# Candidate crystals of space group Cmc2_1 for a prescribed minimum direct gap

The search covers 12 crystals of space group Cmc2_1. The target is a minimum direct gap of 3.5 eV with a tolerance of 0.2 eV, and each candidate is calculated singly with r2SCAN in the unnamed code.

For each candidate, earlier calculations provide the volume per atom. They are summarised below.

| candidate | volume per atom (Å³) |
|---|---|
| Ag2SnTe3 | 33.669 |
| Li2GeO3 | 10.556 |
| Ga3PN2 | 13.852 |
| Sc2GaN3 | 12.649 |
| Ba2YInTe5 | 37.211 |
| Ag2SnTe2Se | 31.630 |
| Ag2GeTe3 | 31.399 |
| Ga3As2P | 21.863 |
| MgZrTiO5 | 12.403 |
| Ba2MgAs2 | 32.759 |
| Ag2SiTe3 | 30.493 |
| BaMgF4 | 14.480 |

Earlier work on crystals of space group Cmc2_1 links the volume per atom to the minimum direct gap inversely. Where the volume per atom is larger, the minimum direct gap mostly falls. This guides the selection. First, Ag2SnTe2Se is examined. Its minimum direct gap is 0.2 eV. Too low a value calls for a smaller volume per atom. The candidate BaMgF4, with 14.480 Å³, is calculated next and gives 8.0 eV. A linear estimate from the last two results places the target near a volume per atom of 24.374 Å³. The closest remaining candidate is Ga3As2P, at 21.863 Å³. Its result is 1.3 eV. The search ends without a match. The results so far and the rule that guided the search put the volume per atom of the wanted crystal between 14.480 Å³ and 21.863 Å³. None of the untried candidates falls in that range. The closest result was that of Ga3As2P, at 1.3 eV.